## Matching a chosen shear modulus within a set of crystals that contain scandium

This search goes through 11 crystals that contain scandium looking for a shear modulus of 43 GPa within 5 GPa. The shear modulus of each candidate comes from a separate PET-OMAD-S calculation in UPET. Earlier calculations give the formation energy of all candidates, collected in the following table.

| candidate | structure | formation energy (eV/atom) |
|---|---|---|
| ScAl2GaN4 | R-3m | -1.21 |
| Y3Sc2AlN6 | P3m1 | -1.75 |
| ScTaCd2As2 | F222 | -0.14 |
| YSc2In2N5 | Amm2 | -1.08 |
| LuScPt2Bi2 | R3m | -0.95 |
| YScIn2N4 | P2/m | -0.89 |
| Y2Sc4AlN7 | C2/m | -1.81 |
| Y3Sc2GaN6 | P3m1 | -1.60 |
| LaSc6AlN8 | C2/m | -1.72 |
| Sc6AlN7 | R-3m | -1.97 |
| Sc2Sb2Te5Se | Cm | -0.69 |

The search draws on a trend seen in earlier results for crystals that contain scandium: a higher formation energy mostly comes with a lower shear modulus.

The first candidate is YSc2In2N5, and its shear modulus comes out at 111 GPa. We need to come down, so we try ScTaCd2As2, whose formation energy of -0.14 eV/atom is higher. The calculation gives 37 GPa. We need to go up, so we try Sc2Sb2Te5Se, whose formation energy of -0.69 eV/atom is lower. The calculation gives 16 GPa. The result for Sc2Sb2Te5Se moved away from the target, against the rule of thumb, so formation energy is clearly not the only thing that matters. Since we fell short, the next choice is LuScPt2Bi2, with a lower formation energy of -0.95 eV/atom. Its result is 45 GPa. That matches 43 GPa within the tolerance, so this crystal is the one, found after four runs.